**BaTiO3 (Amm2): reaching a target mean nearest-neighbour distance by varying the biaxial strain in the (100) plane**

The aim is a mean nearest-neighbour distance of 2.082 Å for BaTiO3 (Amm2), within 0.002 Å, by changing the biaxial strain in the (100) plane. Each setting was calculated with PET-OMAD-S, using UPET 0.3.1. Keep in mind that we can only run the calculations at -2, -1, 0, +1 and +2 %, so the answer has to be one of those settings.

The first run, at 0 %, gives 2.060 Å. This is below the target. With only one point it is not clear in which direction to move, so I tried -1 % next, which gives 2.069 Å.

A straight line through the last two runs reaches the target at about -2.4 %. The nearest setting available is -2 %, which gives 2.081 Å. Since this is within the tolerance, the search is finished, with three runs in total.

Below are all the runs described above, listed in the order I made them.

| strain (%) | mean nearest-neighbour distance (Å) |
|---|---|
| 0 | 2.060 |
| -1 | 2.069 |
| -2 | 2.081 |